Selection from crystals of four elements by band gap

From 12 crystals of four elements, a crystal with a band gap of 6.352 eV, within 0.080 eV, is to be found. Candidates are calculated singly with PBEsol in GPAW 26.7.0. The calculations were based on structures previously relaxed with PBE.

The candidates are listed with their known mean atomic mass.

```
candidate	structure	mean atomic mass (u)
Sc3Zr3FeTe2	Amm2	79.95
Zn3CdSe2S2	Pm	66.33
BaHfAl2O6	P4/mmm	46.58
Li2TaCo3O8	R-3m	35.69
RbNaMg2F6	P4/mmm	27.11
ScAl2GaN4	P4mm	28.08
TaNb2VO10	P1	41.26
Sc2GeTe2Se2	Imm2	82.24
NiRuSiGe	P2_1/m	65.12
BaZrAl2Se6	I-42m	75.63
Cr2WMoN2	P4mm	68.63
AlGa3Au4O8	P-3m1	72.00
```

For crystals of four elements, earlier calculations indicate that the band gap is mostly smaller where the mean atomic mass is higher. Candidates are selected with this in mind. For TaNb2VO10, the first candidate, the band gap comes out as 1.577 eV. Too low. A lower mean atomic mass is chosen next, that of RbNaMg2F6 (27.11 u), which yields 6.307 eV. The search among the crystals ends here, since this one fulfils the condition.